The task is to find the biaxial strain in the (0001) plane at which Cs2Tl2I3Cl3 (R3m) has a band gap of 0.529 eV, to within 0.008 eV. The band gap is calculated with PBEsol in VASP. Calculations can only be carried out at the following settings: -1, -0.5, 0, +0.5 and +1 %.

We start at -1 %. The result is 0.456 eV. Next comes -0.5 %, which gives 0.493 eV. It is chosen because the first run, made at the extreme setting, gave a value that was too low, so only settings on the opposite side are left to try.

From a straight line through the two latest points, the target should be near -0.01 %. At 0 %, the nearest possible setting, we get 0.531 eV. Since this value lies within the tolerance, no further run is needed.